Take MgZnSeS (P3m1). Which share of Zn replaced by Cd gives it a bulk modulus of 45 GPa, to within 1 GPa? We'll find out by running SevenNet-0 in SevenNet 0.13.0. The choices are 0, 33.3, 66.7 and 100 %. Those are the only settings we can run.

At 33.3 %, the result is 50 GPa. That's our starting point. That's too high. One run doesn't tell us which way to go. So we try 100 % next. It gives 45 GPa. Close enough to 45 GPa. We can stop.